A target minimum direct gap among crystals of four elements

The question: which of 11 crystals of four elements has a minimum direct gap of 4.2 eV, within 0.1 eV? The minimum direct gap is calculated with PBE0 in VASP 6.6.1, for one candidate at a time. We start from the mean atomic mass, which is known for all candidates:

| candidate | structure | mean atomic mass (u) |
|---|---|---|
| Mg2GaAuS4 | I-42m | 55.44 |
| NaAlCd2Te4 | I-42m | 98.15 |
| Cu2HgGeTe4 | I-42m | 113.84 |
| Cu2HgSnTe4 | I-42m | 119.60 |
| MgSnPbS3 | P3m1 | 74.40 |
| NaMg2AlSe4 | I-42m | 51.81 |
| Mg2InCuS4 | I-42m | 44.40 |
| Na2AlBSe4 | I-4 | 49.96 |
| Mg2AlCuS4 | I-42m | 33.42 |
| Al4GeSb2Se | I-42m | 62.88 |
| AlCd2AgTe4 | I-42m | 108.76 |

We use a rule from earlier results for crystals of four elements. A higher mean atomic mass usually comes with a smaller minimum direct gap. This guides the choice. We begin with Al4GeSb2Se. It gives 2.0 eV. The value falls short. We choose Mg2AlCuS4 next, since its mean atomic mass, 33.42 u, is lower. It gives 4.2 eV. The search ends here. This crystal is the one.